The aim was to find the pressure at which the lattice parameter c of ScInAsI (P-6m2) came to 17.6949 Å, within 0.0600 Å. The runs used rev-vdW-DF2 in VASP 6.6.1. Only a fixed set of settings was available for the simulations: 0, 1, 2 and 3 GPa.

At 0 GPa, the starting point, the result was 18.6616 Å. The value so far was too high. Since pressure usually shortens the lattice parameters, the next run used 2 GPa, which gave 17.5353 Å. The target lay between the results at 0 GPa and 2 GPa, so the next run was at 1 GPa, between them. It gave 17.7281 Å. The value was within the tolerance of the target, which ended the search after three runs. Between the runs, the precise target of 17.6949 Å corresponded to roughly 1.17 GPa.